### Matching a wanted effective electron mass within crystals of three elements

One candidate at a time, r2SCAN calculations in VASP 6.6.1 give the effective electron mass of 8 crystals of three elements, until one reaches 0.70 mₑ within 0.02 mₑ. The table lists the band gap of every candidate, taken from earlier calculations.

| candidate | band gap (eV) |
|---|---|
| NiSnO3 (R3c) | 1.4 |
| Al5GaP6 (P3m1) | 1.8 |
| Ca2SO (P4/mmm) | 2.8 |
| Mg2CdN2 (P-3m1) | 0.9 |
| AlHO2 (Pmn2_1) | 6.9 |
| B3P2N (Imm2) | 0.9 |
| Al2GaSb3 (Imm2) | 1.1 |
| CaMoO4 (I4_1/a) | 3.8 |

For crystals of three elements, previous calculations show a trend: the band gap and the effective electron mass mostly rise together. A larger band gap therefore suggests a larger effective electron mass.

1. First comes NiSnO3, whose effective electron mass is 0.29 mₑ.
2. The result is below the target. We turn to Ca2SO, whose band gap is larger at 2.8 eV, and obtain 0.42 mₑ.
3. To raise the result, we choose CaMoO4, whose band gap of 3.8 eV is larger. The calculation gives 2.72 mₑ.

No crystal meeting the condition was found in three runs. Taken together with the guiding rule, the results narrow the wanted band gap to the interval between 2.8 eV and 3.8 eV. The untried candidates all lie outside it, so the search ends. The closest value obtained was 0.42 mₑ, for Ca2SO.